Using PET-OMat-S in UPET, we search for the strain along [1-100] under uniaxial stress that gives SiC (P3m1) a mean nearest-neighbour distance of 1.8966 Å, within 0.0005 Å. Only the settings -1.6, -0.8, 0, +0.8 and +1.6 % were available for the calculations.

Starting with 0 %, we get 1.8945 Å.

The value so far is too low. Since stretching a crystal usually moves its atoms apart, the next setting should lie on the side that corrects this, so we try +0.8 %, which gives 1.8967 Å.

With this result inside the tolerance, we can stop the search.